Finding the biaxial strain in the (001) plane for a set volume per atom in Al2RhIr (P4/mmm)

Runs with PBEsol in VASP determine the biaxial strain in the (001) plane at which Al2RhIr (P4/mmm) has a volume per atom of 13.58 Å³, within 0.02 Å³. Runs are possible at -1, 0, +1 and +2 % only.

The initial setting is 0 %, and the result is 13.25 Å³. The value so far is too low. Since stretching a crystal usually gives it more volume, the search moves to +1 %, which gives 13.40 Å³. A linear estimate from the last two runs puts the target near +2.2 %. The run at +2 %, the closest setting available, gives 13.57 Å³. This result is close enough to 13.58 Å³, and the search ends after three runs.